At which biaxial strain in the (001) plane does the strain normal to the plane of AlNi3 (Cu3Au type) reach -4.610 %, within 0.300 %? I answer this with EAM calculations in LAMMPS. You can choose among -2, -1, +1 and +2 %, since these are the settings at which runs can be done.

My first run, at -2 %, gives 2.434 %.

The current result is too high. I use the fact that a crystal that is stretched in a plane usually gets thinner across it to choose the side, and run +1 %. The result is -1.768 %.

I fit a straight line to the last two runs and read off about +3.0 %. The run at +2 %, the nearest available setting, gives -4.434 %.

That is within the tolerance, which ends the search.